Step by step: choosing the pressure for a wanted lattice parameter c in AuSbAsCl (P3m1)

Our goal was a lattice parameter c of 22.5425 Å, within 0.0020 Å, for AuSbAsCl (P3m1). The question was which pressure gave this, and we found out by calculation with PBE+D3(BJ) in GPAW. We restricted ourselves to 0, 2, 4 and 6 GPa, because no calculations could be carried out at any other setting.

We began with a run at 0 GPa, which gave 22.4815 Å.

We had started at one end of the range, and the result there was already too low. Because no setting lay further out on that side, the search could only continue in the other direction. The next run used 2 GPa and returned 22.5422 Å. That result fell within the tolerance of the target, and we ended the search after two runs.